Matching a specified formation energy among crystals of 5 elements

Among 9 crystals of 5 elements, a crystal with a formation energy of −2.6724 eV/atom (tolerance 0.1000 eV/atom) is sought. Each candidate is calculated separately with PBE in VASP. Table: volume per atom of each candidate, taken from earlier calculations.

```
candidate,volume per atom (Å³)
BaCaTiNbO6 (P4mm),13.0
Ga2In2SbAs2P (Pmm2),27.3
BaSrTiNbO6 (F-43m),13.4
LiYZrHfO6 (I-4),13.0
Cd4Hg4Te3Se4S (Imm2),32.1
CaCdAg4I2N2 (I4/mmm),20.6
MgHfZnSiO6 (R3),10.3
NaH6SeO6F (R3),9.1
AlGaIn4As3P3 (Cm),26.0
```

Among crystals of 5 elements, a larger volume per atom has mostly gone with a higher formation energy in earlier results. The next candidate is chosen on this basis. Starting with AlGaIn4As3P3, the calculation yields a formation energy of −0.2850 eV/atom. Since the value exceeds the target, the search moves to a smaller volume per atom. MgHfZnSiO6, at 10.3 Å³, gives −2.6175 eV/atom. This crystal meets the criterion, which concludes the search.